We search for the share of In replaced by Ga that brings the mean nearest-neighbour distance of In5Sb2As3 (Cm) to 2.6654 Å ± 0.0100 Å, using MACE-MPA-0 in MACE 0.3.16. Only 0, 20, 60, 80 and 100 % can be used as settings for the runs.

The search begins at 60 %, with a result of 2.5787 Å. This is too low, and one run does not show which way to go. A second run at 0 % gives 2.7208 Å. By a linear estimate, the target lies at about 23 %. The next run uses 20 %, the nearest available, and gives 2.6658 Å. With the result this close to 2.6654 Å, within the tolerance, no further runs are needed. The search took three runs.